We have 8 crystals that contain niobium and want the one whose effective electron mass is 0.6 mₑ, give or take 0.1 mₑ. Each candidate is calculated separately with PBEsol in Quantum ESPRESSO 7.5.

Previous calculations have already provided the minimum direct gap of all candidates, as shown here:

```
candidate              minimum direct gap (eV)
NbInPt (half-Heusler)                    0.520
Li2TaNbO6 (R-3)                          3.003
Nb2SnO6 (R3)                             2.207
ScNbSi2O8 (I-4m2)                        3.163
LiNbSO2 (Cc)                             0.923
Li3NbTe3S (R3m)                          1.990
TaNbO5 (Cmcm)                            1.299
K2SrNb2O7 (I4/mmm)                       1.932
```

Among crystals that contain niobium, a larger minimum direct gap has mostly gone together with a larger effective electron mass in earlier results, and we can use that to pick candidates.

Starting with Nb2SnO6, the result is 4.6 mₑ.

That is too high, so the next candidate should have a smaller minimum direct gap: NbInPt, with 0.520 eV. It gives 0.1 mₑ.

A linear estimate from the last two results suggests a minimum direct gap of about 0.707 eV. Among those left, LiNbSO2 is closest with 0.923 eV. Its result is 0.6 mₑ.

So this crystal is the one, found after three runs.